Using LDA in CP2K 2026.2, we calculate the estimated Vickers hardness of 15 crystals that contain arsenic one at a time until one reaches 15.37 GPa, within 0.40 GPa.

The next table collects the volume per atom for each candidate, as found in earlier calculations.

| candidate | volume per atom (Å³) |
|---|---|
| In2AsP (P3m1) | 26.23 |
| Ga2AsP (P3m1) | 20.92 |
| Al3GaSbAs3 (R3m) | 23.75 |
| GaIn2As2P (I-4m2) | 24.87 |
| Al4SbAs3 (P-43m) | 23.77 |
| Al2In2SbAsP2 (Pmm2) | 24.85 |
| AlIn2SbAs2 (P3m1) | 27.80 |
| Ga4Sb2AsP (I-4) | 24.09 |
| B4AsN3 (P-43m) | 7.47 |
| Ga3As2P (Imm2) | 21.34 |
| In6SbAsP4 (C222) | 26.70 |
| GaIn3As4 (P-43m) | 26.23 |
| In3AsP2 (Imm2) | 25.77 |
| Al4AsP3 (P3m1) | 20.57 |
| AlB3As2P2 (Fmm2) | 14.25 |

Earlier results for crystals that contain arsenic show that those with a larger volume per atom mostly have a lower estimated Vickers hardness. We use this to guide the choice. We start with Al4SbAs3, whose estimated Vickers hardness comes out at 5.96 GPa. The result falls short, so we pick Al4AsP3, whose volume per atom is smaller at 20.57 Å³. We obtain 6.94 GPa. Since the value lies below the target, we move to a smaller volume per atom and take AlB3As2P2, at 14.25 Å³. It yields 15.23 GPa. This is the crystal we are looking for, so the search stops here.